This entry determines the biaxial strain in the (001) plane at which TiSnPb2O6 (Pmm2) attains a band gap of 2.01 eV, within a tolerance of 0.01 eV. The calculations use PBE and were run in VASP 6.6.1. Calculations can be performed only at the following settings: -1.6, -0.8, 0, +0.8 and +1.6 %.

At +0.8 %, the starting point, the result is 1.84 eV.

This is too low. Since a single run does not show in which direction to proceed, a second run is made at +1.6 %. It gives 1.77 eV.

A straight line through the last two runs reaches the target at about −1.14 %. The nearest available setting is −0.8 %, which gives 1.97 eV.

According to a straight line through the last two points, the target lies at about −1.28 %. Of the available settings, −1.6 % is nearest. It yields 2.01 eV.

The deviation from the target is within the tolerance, and the search ends here.